# Tuning the density of BiF3 (Pnma) by biaxial strain in the (001) plane

Target: a density of 7.487 g/cm³ for BiF3 (Pnma), within 0.005 g/cm³. Parameter: biaxial strain in the (001) plane. Method: PBE in VASP. Settings other than -4.5, -3, -1.5 and 0 % cannot be run.

The first run, at -4.5 %, gives 7.534 g/cm³.

The current result is too high. Since stretching a crystal usually lowers its density, the next run uses -1.5 %, on the side this indicates. It gives 7.485 g/cm³. The deviation from the target is within the tolerance, which ends the search.